**Search for a specified formation energy among crystals of space group I-4 that contain phosphorus**

The task is to identify which of 11 crystals of space group I-4 that contain phosphorus has a formation energy of -0.32 eV/atom, within 0.02 eV/atom. The formation energy is calculated for one candidate at a time with HSE06 in VASP 6.6.1. Each candidate is listed below together with its known mean atomic mass.

| candidate | mean atomic mass (u) |
|---|---|
| Cd2SiGeP4 | 56.18 |
| Mg2SiPbP4 | 50.97 |
| Zn2InPN4 | 41.57 |
| Ga4InSb4P | 91.17 |
| Ca2SiSnP4 | 43.86 |
| CaMgPb2P4 | 75.33 |
| Zn2AlPN4 | 30.59 |
| InB4Sb4P | 67.61 |
| ZnBeGeSnP4 | 48.70 |
| Al4InSb4P | 74.08 |
| Zn2GaPN4 | 35.94 |

For crystals of space group I-4 that contain phosphorus, earlier results indicate that the formation energy is mostly higher where the mean atomic mass is higher. This trend is used to select the next candidate.

The first candidate is InB4Sb4P, whose formation energy comes out as 0.29 eV/atom.

Since the result exceeds the target, the next candidate should have a lower mean atomic mass. This is Zn2GaPN4 (35.94 u), which gives -0.56 eV/atom.

Drawing a straight line through the two most recent results gives a mean atomic mass of roughly 44.88 u. Among those left, Ca2SiSnP4 (43.86 u) is nearest and yields -0.63 eV/atom.

Contrary to the rule of thumb, the result for Ca2SiSnP4 is further from the target than before. This shows that the mean atomic mass is not all that matters, and the search goes on. Since the result falls short of the target, the next candidate should have a higher mean atomic mass. This is Cd2SiGeP4 (56.18 u), which gives -0.21 eV/atom.

The linear estimate based on the last two results corresponds to a mean atomic mass of approximately 52.95 u. The next candidate is therefore Mg2SiPbP4, with 50.97 u, which gives -0.32 eV/atom.

The search is therefore complete, with this crystal as the result after five runs.